**Biaxial strain in the (001) plane required for a given minimum direct gap of K2Li3GaO4 (P2_1/c)**

For K2Li3GaO4 (P2_1/c), the biaxial strain in the (001) plane is varied until the calculated minimum direct gap equals 5.164 eV within 0.010 eV. All runs use HSE06@PBE in GPAW 26.7.0. The crystal structures used here had previously been relaxed with PBE. Calculations are available only at the following settings: -1.6, -0.8, 0, +0.8 and +1.6 %.

The first run, at 0 %, gives 5.097 eV. Since the result falls short of the target and the direction is not yet known, a further run is made at −0.8 %, giving 5.162 eV. This meets the tolerance, and the search is complete after two runs.